Calculations with PBEsol in the unnamed plane-wave code were used to find the biaxial strain in the (0001) plane at which the strain normal to the plane of ZrHf (WC type) came to 2.34 %, to within 0.20 %. Runs were available for -3, -1.5, +1.5 and +3 %, and only for these.

Starting at -1.5 %, the calculation returned 1.18 %. It is known that a crystal that is stretched in a plane usually gets thinner across it. With the value too low, -3 % was chosen next and gave 2.45 %. With 2.45 % at -3 %, the target of 2.34 % was met. In total, two runs were made. Exactly 2.34 % corresponded to about -2.87 %, by interpolation between the runs.